One at a time, 11 crystals of space group Pmmm are calculated with PET-MAD-S 1.6 in UPET 0.3.1 until one shows a maximum zone-centre phonon frequency without LO shift of 384.05 cm⁻¹, within 20.00 cm⁻¹.

The table below summarises the volume per atom of the candidates, known from earlier calculations.

| candidate | volume per atom (Å³) |
|---|---|
| Ge3SnS4 | 21.163 |
| Ti6Nb2Si7Ge | 14.971 |
| VMoSi2 | 13.376 |
| ZnAl6Pd | 15.200 |
| Ru3WO8 | 10.667 |
| La2In3Sn2Pb | 27.157 |
| CsSnI2Cl | 42.293 |
| HfTi3C4 | 11.685 |
| Ti3VSi2Ge2 | 14.736 |
| ZrHfTi2Si4 | 16.113 |
| TiTaSi2 | 15.032 |

For crystals of space group Pmmm, earlier results indicate that the maximum zone-centre phonon frequency without LO shift is mostly lower where the volume per atom is larger. The search uses this as a guide. The search starts with CsSnI2Cl, which gives 114.13 cm⁻¹. Since the result is too low, the next candidate has a smaller volume per atom. This is La2In3Sn2Pb, at 27.157 Å³, and it gives 127.90 cm⁻¹. With the result below the target, Ti6Nb2Si7Ge is chosen for its smaller volume per atom of 14.971 Å³. It gives 400.34 cm⁻¹. The crystal thus meets the target within the tolerance, and the search ended.